Which pressure brings the mean nearest-neighbour distance of NiPtSi (half-Heusler) to 2.350 Å, within 0.003 Å? AM05 calculations in SIESTA give the answer. We can run at 0, 5, 10, 15 and 20 GPa only.

Starting at 0 GPa gives 2.401 Å. Because pressure usually brings the atoms closer together, a value that is too high points to 10 GPa as the next setting. It gives 2.365 Å. A straight line through the two latest runs hits the target at about 14.2 GPa. At 15 GPa, the nearest available setting, the result is 2.350 Å. The result is within tolerance, which ends the search after three runs.

All runs described above, in the order they were made:

| pressure (GPa) | mean nearest-neighbour distance (Å) |
|---|---|
| 0 | 2.401 |
| 10 | 2.365 |
| 15 | 2.350 |